### A target volume per atom among crystals of four elements

The goal is to find, among 13 crystals of four elements, one with a volume per atom of 22.1 Å³ to within 0.6 Å³. We compute the volume per atom candidate by candidate, using PBE in VASP. Here is the mean atomic mass of each candidate, which is already known:

| candidate | structure | mean atomic mass (u) |
|---|---|---|
| Ba7CaPb8O24 | Pm-3m | 76.1 |
| KV2SbO8 | R-3 | 32.6 |
| Zr2NbCN2 | I4mm | 52.6 |
| Cr2TlAu3Pb10 | C2 | 185.7 |
| AlGa2In9As12 | Cm | 87.5 |
| Cr6Fe8Ni8As7 | I-42m | 60.4 |
| Al7Rh3WMo | P312 | 64.8 |
| TaNbWC3 | I4mm | 82.3 |
| Fe4Co2AgAu | Pmmm | 80.8 |
| Ho2Hf3CrSb3 | P6_3/mcm | 142.5 |
| CdPb3Te3S | Pmm2 | 143.6 |
| Nb3Co3Ru5Mo | Pmm2 | 88.1 |
| Mg3ZnCdO5 | Cm | 33.1 |

So for crystals of four elements, earlier results say the mean atomic mass and the volume per atom mostly rise together. A higher mean atomic mass tends to mean a larger volume per atom, and we pick on that basis. Our first calculation is for Cr2TlAu3Pb10, which comes to 27.5 Å³. The value is too high. A crystal with a lower mean atomic mass is taken next, CdPb3Te3S (143.6 u), and gives 42.3 Å³. So CdPb3Te3S is a step the wrong way, which tells us there's more to this than the mean atomic mass. Since the result lies above the target, we turn to a crystal with a lower mean atomic mass. This is Zr2NbCN2, at 52.6 u, and it gives 12.0 Å³. A straight line through the last two results puts the target at a mean atomic mass of about 82.9 u. Of the candidates left, TaNbWC3 is nearest, at 82.3 u, and gives 11.0 Å³. That didn't go as expected. With TaNbWC3 we landed further from the target, so clearly the mean atomic mass isn't all that matters. Since the result is below the target, the next candidate should have a higher mean atomic mass. We pick Ho2Hf3CrSb3 (142.5 u), which gives 22.2 Å³. This is the crystal that meets 22.1 Å³, and we stop.